SiC (P6_3mc): which biaxial strain in the (11-20) plane gives a c-axis lattice thermal conductivity at 300 K of 185.53 W/(m K), to within 4.00 W/(m K)? Calculations with PBEsol in VASP 6.6.1 should answer this. The available settings are 0, +0.8, +1.6 and +2.4 %. No runs are possible between or beyond them.

Starting at +1.6 % gives 213.08 W/(m K). That is above the target. With only one point the direction is unclear, so a second run at +2.4 %, giving 183.75 W/(m K). This meets the target. Setting +2.4 %, result 183.75 W/(m K), after two runs.